At which biaxial strain in the (001) plane does the minimum direct gap of Cs2TaNbO6 (Pmm2) reach 2.41 eV, within 0.02 eV? Calculations with PBEsol in GPAW 26.7.0 answer this. Relaxation of the crystal structures had been done with r2SCAN before the present calculations. Calculations can be done at -3.6, -2.4, -1.2 and 0 % and at no other setting.

The first run, at 0 %, gives 2.62 eV. A value that is too high at the outermost setting leaves a single direction open. The search therefore continues with -2.4 % and obtains 2.46 eV. A straight line through the two latest results crosses the target near -3.1 %. The closest available setting is -3.6 %, and it yields 2.38 eV. The neighbouring settings -3.6 % and -2.4 % give results on either side of 2.41 eV, but neither lies within the tolerance. The closer of the two is -3.6 %, with 2.38 eV. A straight line between the two results reaches 2.41 eV at about -3.1 %.